Target: an elastic constant C11 of 292.36 GPa, within 9.00 GPa, among 10 crystals that contain arsenic. Candidates are calculated sequentially with PBE in the unnamed plane-wave code.

For reference, the table below lists the mean nearest-neighbour distance of every candidate, taken from earlier calculations.

```
candidate,mean nearest-neighbour distance (Å)
V2MnCoAs2 (R3m),2.359
MgIn2As2 (R-3m),2.759
Al2AsP (R3m),2.410
CsAu3AsCl (P3m1),2.664
Al2SbAs (R3m),2.540
Pd2BiAs (P-6m2),2.717
In2SbAs (R3m),2.742
Al2SbAs (P3m1),2.543
Na2TaAsO6 (R-3),1.974
Ga2SbAs (R3m),2.542
```

Among crystals that contain arsenic, a larger mean nearest-neighbour distance has mostly gone with a lower elastic constant C11 in earlier results. The search uses this to decide which candidate to try.

First, Al2AsP is calculated, giving 140.18 GPa. As the value falls short of the target, a crystal with a smaller mean nearest-neighbour distance is chosen next. This is Na2TaAsO6, at 1.974 Å, and the result is 308.59 GPa. The result lies above the target. We therefore move to a larger mean nearest-neighbour distance and try V2MnCoAs2 (2.359 Å), which gives 290.98 GPa. As this falls within the tolerance, the search ends with this crystal after three runs.